Using PET-MAD-S 1.6 in UPET, we searched for the biaxial strain in the (001) plane giving an in-plane stress of -0.77 GPa for ZnIn2Te4 (I-4), to within 0.07 GPa. The search was limited to the settings for which runs were possible, namely -1.6, -0.8, +0.8 and +1.6 %.

The search began at -0.8 %, with a result of -0.35 GPa. The result so far was too high. It is known that more stretching needs more tensile stress, so -1.6 % was chosen next and gave -0.74 GPa. The value was within the tolerance, which ended the search.